## Minimum optical phonon frequency across crystals of space group P3m1 that contain nitrogen: search for a target value

We search 9 crystals of space group P3m1 that contain nitrogen for a minimum optical phonon frequency of 82 cm⁻¹, within 5 cm⁻¹, running PBE+D3 in CP2K 2026.2 on a single candidate at each step.

Earlier calculations give the volume per atom of each candidate, as listed below.

| candidate | volume per atom (Å³) |
|---|---|
| Ga2InSbN2 | 17.47 |
| ZnSiN2 | 10.63 |
| InBPN | 13.98 |
| GaAlN2 | 11.09 |
| AlIn3As3N | 24.05 |
| GaInAsN | 19.48 |
| AlIn2AsN2 | 17.46 |
| ZnSnN2 | 14.12 |
| ZnGeN2 | 11.94 |

Among crystals of space group P3m1 that contain nitrogen, a larger volume per atom mostly goes with a lower minimum optical phonon frequency, according to earlier results. The search uses this to choose among the candidates.

First, we calculate ZnSiN2 and obtain 156 cm⁻¹.

This is too high, so the next candidate has a larger volume per atom: AlIn2AsN2, at 17.46 Å³. It gives 34 cm⁻¹.

We next calculate ZnSnN2, whose volume per atom of 14.12 Å³ lies nearest to the estimate of about 14.77 Å³ from a straight line through the last two results. It gives 84 cm⁻¹.

This crystal is the one the search looks for, so the search ends here.